The search determines the biaxial strain in the (001) plane at which the density of SnSiO4 (Pc) reaches 3.497 g/cm³ to within 0.010 g/cm³, using TPSS calculations in VASP. The runs are restricted to -2, -1, 0, +1 and +2 %.

The search starts at 0 %, with 3.600 g/cm³. The value so far is too high. Since stretching a crystal usually lowers its density, the next run uses +1 %, which gives 3.544 g/cm³. By a straight line through the two latest runs, the target lies at about +1.8 %, so +2 % is next, giving 3.490 g/cm³. The result matches the target of 3.497 g/cm³ within the tolerance, so the search ends after three runs.

A complete list of the runs, in the order made, follows.

\begin{tabular}{lr}
\hline
strain (\%) & density (g/cm³) \\
\hline
0 & 3.600 \\
1 & 3.544 \\
2 & 3.490 \\
\hline
\end{tabular}